This memo sets out a search among 13 crystals of three elements for a bulk modulus of 38.03 GPa within 6.00 GPa, calculating one candidate at a time with PET-OMat-S in UPET 0.3.1. The mean nearest-neighbour distance of each candidate is known from earlier calculations and is listed below.

```
candidate,structure,mean nearest-neighbour distance (Å)
AlCuAg,half-Heusler,2.5627
Pt6Si3Ge,C2/m,2.4989
TiAlCu,P3m1,2.6845
CeCuBi,half-Heusler,2.9345
ZrNb4N5,C2/m,2.2040
HfNb4C3,P6_3/mmc,2.3304
Cu2AgN,P4/mmm,1.9687
In2Ag3Au3,P-6m2,2.9694
La3ScBr3,Pm-3m,3.1119
Ga5P4N,Imm2,2.2259
NbCrC2,P4/mmm,2.1683
MoSiGe,Cmmm,2.6445
Ga7As3P4,R3m,2.4055
```

Earlier results for crystals of three elements show that those with a larger mean nearest-neighbour distance mostly have a lower bulk modulus. This guides the choice of candidates.

Cu2AgN was calculated first and gives 96.09 GPa.

Since the value is too high, the search moves to a larger mean nearest-neighbour distance and takes Ga5P4N (2.2259 Å), which yields 83.03 GPa.

Being too high, this points towards a larger mean nearest-neighbour distance. The candidate Ga7As3P4, with a mean nearest-neighbour distance of 2.4055 Å, gives 67.09 GPa.

The straight line through the two latest results meets the target at a mean nearest-neighbour distance of about 2.7329 Å. Among the remaining crystals TiAlCu, with 2.6845 Å, is closest, and its result is 96.98 GPa.

TiAlCu departs from the rule of thumb, its result lying further from the target, so the mean nearest-neighbour distance alone is an imperfect guide. Since the value is too high, the search moves to a larger mean nearest-neighbour distance and takes CeCuBi (2.9345 Å), which yields 62.87 GPa.

Since the value is too high, the search moves to a larger mean nearest-neighbour distance and takes La3ScBr3 (3.1119 Å), which yields 34.45 GPa.

That matches the target of 38.03 GPa, so this is the crystal being looked for.